**Volume per atom across crystals of space group P4/mmm: a screening study**

Using PET-MAD-S 1.6+D3(BJ) in UPET 0.3.1, candidates from 11 crystals of space group P4/mmm are calculated one after another to find a volume per atom of 44.98 Å³, within 1.00 Å³.

Each candidate's mean atomic mass, known beforehand, appears in the table below.

```
candidate,mean atomic mass (u)
Rb2BaZnF6,49
K2PdCl4,47
Cs2PdCl4,73
ScInN2,47
Mg2SO,24
BaSrF4,50
Rb2PdCl4,60
BaSrTi2O6,42
YAlN2,36
CsKICl,84
ScGaN2,36
```

Among crystals of space group P4/mmm, a higher mean atomic mass has mostly gone with a larger volume per atom in earlier results. The choice of candidates follows this trend.

The first candidate is ScGaN2, with a volume per atom of 10.38 Å³.

Since the result is below the target, the next candidate has a higher mean atomic mass. The choice is CsKICl (84 u), which gives 45.19 Å³.

Here the search stops, since this crystal meets the target within the tolerance.